Which of the crystals of three elements has the Debye temperature we need

The question for this entry: which of 11 crystals of three elements has a Debye temperature of 356.82 K, within 20.00 K? We calculate the Debye temperature with PET-MAD-S 1.6+D3(BJ) in UPET 0.3.1, one candidate at a time. The following table collects the volume per atom of the candidates from earlier calculations.

```
candidate,volume per atom (Å³)
YSc4N5 (I4/mmm),11.87
In2CS (P3m1),20.62
YGa2N3 (P-3m1),10.93
GaInSb2 (P-4m2),31.37
HfPtGe (half-Heusler),18.88
AgBiF4 (R-3m),15.34
ZrSiSe (P4/nmm),18.35
Hg2TeSe (R3m),32.05
Al4GaAs5 (Imm2),22.56
GeSnTe4 (I-4),34.98
GaAlP2 (P3m1),20.14
```

Earlier results tell us that for crystals of three elements, the Debye temperature is mostly lower when the volume per atom is larger. That guides the choice here. First up is GaInSb2, with a result of 215.51 K. Too low. The next candidate is Al4GaAs5, with a smaller volume per atom of 22.56 Å³, and it gives 368.69 K. This is close enough to the target of 356.82 K, and the search ends with this crystal after two runs.